# Tuning the lattice parameter c of ZnSnO3 (R32) by pressure

Using the unnamed code with r2SCAN, I looked for the pressure at which the lattice parameter c of ZnSnO3 (R32) came to 13.9902 Å, allowing a deviation of 0.0100 Å. Only the settings 0, 2.5, 5 and 7.5 GPa were available for runs, so I could not check anything in between.

The first run, at 0 GPa, gave 14.2150 Å. With the result too high, I used the fact that pressure usually shortens the lattice parameters to pick the side of the next step. 2.5 GPa gave 14.1359 Å. The last two runs, joined by a straight line, pointed to about 7.1 GPa. The closest setting I could use was 7.5 GPa, and it gave 13.9852 Å. That was within the tolerance of the target, so the search stopped there.